## Searching films that contain titanium for a target work function

We seek a crystal among 15 films that contain titanium with a work function of 4.594 eV, within 0.060 eV. The work function is computed for one candidate at a time. The calculations use PBEsol in VASP 6.6.1. The table gives the mean nearest-neighbour distance for each candidate. These values come from earlier calculations.

| candidate | crystal structure | film | mean nearest-neighbour distance (Å) |
|---|---|---|---|
| TiNiO3(0001) | R-3 | 4.5 Å | 1.81 |
| TiGaSb(100) | Fdd2 | 5.3 Å | 2.60 |
| ZrHf2TiN4(010) | C2/m | 7.9 Å | 2.10 |
| TiNb(110) | I4_1/amd | 9.1 Å | 2.68 |
| TiFeSb(110) | – | 8 Å, Ti at the surface | 2.41 |
| ZrTi5N6(100) | C2/m | 6.4 Å | 2.08 |
| TiCoSi(100) | Pnma | 9.1 Å | 2.32 |
| Ti2SnBrN3(110) | P4/mmm | 10.8 Å | 2.12 |
| TiSi(001) | Pnma | 7.4 Å | 2.44 |
| Ti2N(110) | I4_1/amd | 5.8 Å | 1.97 |
| TiMoC(100) | I-4m2 | 8.5 Å | 2.03 |
| TiAl2(010) | Cmmm | 6.0 Å | 2.72 |
| Ti3Pb(0001) | P6_3/mmc | 9.5 Å | 2.78 |
| HfTiRuN3(010) | Imm2 | 6.2 Å | 2.02 |
| TiW(100) | Cmmm | 11.0 Å | 2.65 |

We limit the rule to films that contain titanium. For these, earlier results show that a larger mean nearest-neighbour distance mostly means a larger work function. The next candidate is chosen accordingly. The first calculation is for HfTiRuN3(010). It yields 3.348 eV. The result lies below the target. So we move to a larger mean nearest-neighbour distance. TiGaSb(100), with 2.60 Å, gives 4.460 eV. The linear estimate from the last two results is a mean nearest-neighbour distance of about 2.67 Å. The closest remaining candidate is TiNb(110), with 2.68 Å. Its result is 4.575 eV. The result meets 4.594 eV. So this crystal is the answer.